Among 11 crystals of 5 elements, we looked for one with a shear modulus of 20 GPa, allowing 3 GPa, and evaluated the candidates one by one with PET-MAD-S 1.6 in UPET 0.3.1. Earlier calculations give the mean nearest-neighbour distance of each candidate, listed below.

| candidate | mean nearest-neighbour distance (Å) |
|---|---|
| Be2SiSnSbAs3 (P1) | 2.344 |
| Na4Ag4Te2SeS (I4mm) | 2.864 |
| Zn2Cd2TeSe2S (P3m1) | 2.506 |
| Al3Ga3Bi2Sb3As (Cm) | 2.598 |
| GeSnBi2Sb2Te8 (C2/m) | 3.023 |
| Y2Sc3Al2InN8 (Pm) | 2.225 |
| AlGa2In3AsN5 (P3m1) | 2.049 |
| YSc4Al2InN8 (Cm) | 2.011 |
| AlInB6As4P4 (P1) | 2.070 |
| HfTiZn2Cu4Se8 (C2) | 2.426 |
| Zn2Si2SbAsP2 (P1) | 2.344 |

The choice is guided by earlier results for crystals of 5 elements, in which a larger mean nearest-neighbour distance mostly came with a lower shear modulus. We started with AlGa2In3AsN5, which gives 54 GPa. Since the result is too high, we chose HfTiZn2Cu4Se8, whose mean nearest-neighbour distance is larger at 2.426 Å, and obtained 18 GPa. That is close enough to the target, 20 GPa, and the search ends with this crystal after two runs.